For ZnS (wurtzite), we need the strain along [11-20] under uniaxial stress at which its phonon-limited hole mobility at 300 K across the stress comes to 53.1 cm²/(V s) within 1.0 cm²/(V s). We find it with r2SCAN runs in VASP. The mobility also draws on other calculations: HSE06 bands from VASP, and GGA electron–phonon couplings from Quantum ESPRESSO. The available settings are -1.2, 0, +1.2 and +2.4 %, and runs are limited to these.

We start at 0 % and obtain 34.9 cm²/(V s). Since the result falls short and a single run cannot show the direction, we probe +2.4 %. The result is 58.1 cm²/(V s). The target lies between the results at 0 % and +2.4 %, so the next run is at +1.2 %. It gives 52.5 cm²/(V s). That is close enough to the target of 53.1 cm²/(V s), and the search stops here.